We want to find, among 14 films with (11-20) faces, a crystal with a density of states near the Fermi level of 0.432 states/eV per atom, allowing 0.030 states/eV per atom either way. The density of states near the Fermi level is calculated one candidate after another with LDA in CP2K 2026.2. Earlier calculations give the mean nearest-neighbour distance of each candidate, as listed in the table below.

```
candidate       crystal structure                    film  mean nearest-neighbour distance (Å)
InHg(11-20)                     –  7 Å, Hg at the surface                                 2.95
HgGeSb2(11-20)                R3m                   6.7 Å                                 2.64
AlNi(11-20)                  R-3m                   5.4 Å                                 2.37
NiS(11-20)                    R3m                  14.1 Å                                 2.17
Al(11-20)                     hcp                   9.9 Å                                 2.72
AlCu(11-20)                  R-3m                   6.9 Å                                 2.50
AlBSb2(11-20)                 R3m                   6.1 Å                                 2.23
NiCuSb2(11-20)              P-3m1                  14.2 Å                                 2.51
LaHg2(11-20)                    –  8 Å, Hg at the surface                                 3.04
TiNiSi4(11-20)               R-3m                   5.5 Å                                 2.30
LaNi2Si(11-20)               R-3m                   6.0 Å                                 2.40
Ti2CO(11-20)                 R-3m                   9.0 Å                                 2.04
SnC(11-20)                   R-3m                   7.1 Å                                 1.79
NiGe(11-20)                  R-3m                   5.6 Å                                 2.33
```

For films with (11-20) faces, earlier results indicate that mean nearest-neighbour distance and density of states near the Fermi level mostly rise together: those with a larger mean nearest-neighbour distance tend to have a higher density of states near the Fermi level. We let this steer the search.

1. We start with Al(11-20), for which the calculation gives 0.474 states/eV per atom.
2. The value lies above the target, so the next candidate should have a smaller mean nearest-neighbour distance. We take HgGeSb2(11-20), with 2.64 Å, and obtain 0.593 states/eV per atom.
3. The result for HgGeSb2(11-20) moved away from the target, against the rule of thumb, so the mean nearest-neighbour distance is not all that counts. We continue the search. We are above the target and therefore move to a smaller mean nearest-neighbour distance. For LaNi2Si(11-20), at 2.40 Å, we find 0.997 states/eV per atom.
4. With LaNi2Si(11-20) the value moved the wrong way, which shows that the mean nearest-neighbour distance is not the only thing that matters. We carry on. We are above the target and therefore move to a smaller mean nearest-neighbour distance. For Ti2CO(11-20), at 2.04 Å, we find 0.339 states/eV per atom.
5. If the last two results are joined by a straight line, the target falls at a mean nearest-neighbour distance of about 2.09 Å. The remaining candidate closest to this is NiS(11-20), with 2.17 Å, and we find 0.411 states/eV per atom.

This crystal is therefore the one we were looking for.